**Screening crystals of three elements for a target density**

The task is to identify which of 11 crystals of three elements has a density of 4.269 g/cm³, within 0.200 g/cm³. The density is calculated with r2SCAN in the unnamed code, one candidate at a time.

As a basis for the selection, the table lists the previously known mean atomic mass of each candidate.

| candidate | structure | mean atomic mass (u) |
|---|---|---|
| Hg3PbTe4 | P-43m | 164.92 |
| NiPtMo2 | Pmm2 | 111.42 |
| In2BAs3 | Imm2 | 77.54 |
| LaRh3B | Pm-3m | 91.69 |
| Zr2HfSe6 | P-3m1 | 92.75 |
| Al6CuPt2 | I4/mmm | 68.40 |
| SrFeO2 | P4/mmm | 43.87 |
| BaZrS3 | cubic perovskite | 64.95 |
| Ti2Si3Ge | C2 | 42.10 |
| Ga7As5P2 | R3m | 66.04 |
| HfGe2N4 | I-42d | 54.25 |

The choice of candidates is guided by earlier results for crystals of three elements, in which a higher mean atomic mass mostly accompanies a higher density.

Zr2HfSe6 is calculated first. Its density is 6.515 g/cm³. Since the result is too high, the search moves to a lower mean atomic mass. The candidate BaZrS3, whose mean atomic mass is 64.95 u, gives 4.232 g/cm³. The search among the crystals is therefore complete, with this crystal meeting the target of 4.269 g/cm³.